Question: which biaxial strain in the (0001) plane gives HfSe2 (CdI2 type) a volume per atom of 23.640 Å³, to within 0.060 Å³? Runs with SIESTA 5.4.2 at the LDA level settle it. We can run at -1.5, -0.75, 0, +0.75 and +1.5 % and at no other setting.

At 0 %, the starting value is 23.343 Å³. The value so far is too low. Since stretching a crystal usually gives it more volume, the next setting is +0.75 %, which gives 23.634 Å³. The result is within tolerance, which ends the search after two runs.